# Finding the strain along [010] under uniaxial stress that gives Na2TeH2O (Pm) a target minimum direct gap

We want to find the strain along [010] under uniaxial stress at which Na2TeH2O (Pm) has a minimum direct gap of 1.398 eV, to within 0.006 eV, using PBEsol in GPAW. The settings open to us are -3, -2, -1 and 0 %, and no runs are possible in between.

At 0 %, the first calculation yields 1.479 eV. Since the extreme setting we began with gave a value that was too high, the search could only proceed in one direction. Running -1 % next gave 1.441 eV.

A straight line through the last two runs reaches the target at about -2.1 %. The nearest available setting is -2 %, and it gives 1.399 eV. The result is within the tolerance, which completes the search after three runs.